On the share of Mg replaced by Ca required for a prescribed band gap of MgSe (zinc blende)

The question addressed here is at which share of Mg replaced by Ca the band gap of MgSe (zinc blende) reaches 2.55 eV, within 0.01 eV. It is answered by PBEsol calculations in the unnamed code. Calculations can be carried out only at 0, 16.7, 66.7, 83.3 and 100 %.

The search begins at 83.3 %, where the value is 2.95 eV. As the result is too high and its dependence on the setting is not yet known, a second run follows at 100 %, which yields 3.13 eV. Linear estimation from the last two results places the target near 46 %. The closest setting available is 66.7 %, where the value is 2.86 eV. From a linear estimate based on the last two runs, the target lies at about 28 %. The next run is therefore made at 16.7 %, the nearest available setting, and gives 2.55 eV. This value meets the target of 2.55 eV within the tolerance, and no further run is needed.